Which of 10 crystals of space group Cc has a formation energy of −2.4431 eV/atom, within 0.0800 eV/atom? The formation energy is calculated with PBEsol in GPAW 26.7.0, one candidate at a time. The following table gives the known mean atomic mass for every candidate.

<table>
<tr><th>candidate</th><th>mean atomic mass (u)</th></tr>
<tr><td>PdPtSiGe</td><td>100.6</td></tr>
<tr><td>Al2Se3</td><td>58.2</td></tr>
<tr><td>GeCO4</td><td>24.8</td></tr>
<tr><td>Ag2GeTe3</td><td>111.9</td></tr>
<tr><td>Mg2SiGeO6</td><td>24.5</td></tr>
<tr><td>AlIn2As3</td><td>80.2</td></tr>
<tr><td>BiSbSe3</td><td>113.5</td></tr>
<tr><td>TiGeN2O</td><td>32.9</td></tr>
<tr><td>VPO5</td><td>23.1</td></tr>
<tr><td>GeCN2O</td><td>25.7</td></tr>
</table>

Earlier results for crystals of space group Cc show that those with a higher mean atomic mass mostly have a higher formation energy. This guides the choice of the next candidate. First comes Al2Se3, whose formation energy is −0.8020 eV/atom. This is too high, so the next candidate has a lower mean atomic mass: Mg2SiGeO6, at 24.5 u. It gives −2.4846 eV/atom. That meets the tolerance. The search ends here after two runs.